We want to find the thickness of a film with (11-20) faces at which InN (wurtzite) attains a mean nearest-neighbour distance of 2.0983 Å, to within 0.0030 Å. This is done with a series of calculations using PET-OMAD-S in UPET 0.3.1. Runs can be made at 3.6, 5.4, 7.2 and 9 Å, but not at values in between or beyond these.

A first calculation at 3.6 Å returns 2.0531 Å. An extreme setting was used for the first run, and the value it produced is too low. This leaves settings on one side only, and the natural next step is 7.2 Å. That run gives 2.0976 Å. The result is close enough to the target value of 2.0983 Å to fall within the tolerance, and the search is complete after two runs.